For Cd4TeSe3 (Pmm2), the formation energy depends on share of Se replaced by S. The aim is a value of -0.542 eV/atom, within 0.004 eV/atom. The calculations are done with PBEsol in GPAW 26.7.0. The settings at which a calculation may be performed are restricted to 0, 33.3, 66.7 and 100 %.

At 33.3 %, the first run yields -0.522 eV/atom. This is too high. One run does not show which way to go. So the second run is at 100 %. It gives -0.553 eV/atom. The last two runs give a straight line. That line hits the target at roughly 76 %. So the next run is at 66.7 %. It yields -0.533 eV/atom. Result: no setting fits. The neighbours 66.7 % and 100 % straddle the target of -0.542 eV/atom. Both miss it by more than the tolerance. The closer value is -0.533 eV/atom, for 66.7 %. A straight line between the two results reaches the target at about 82 %.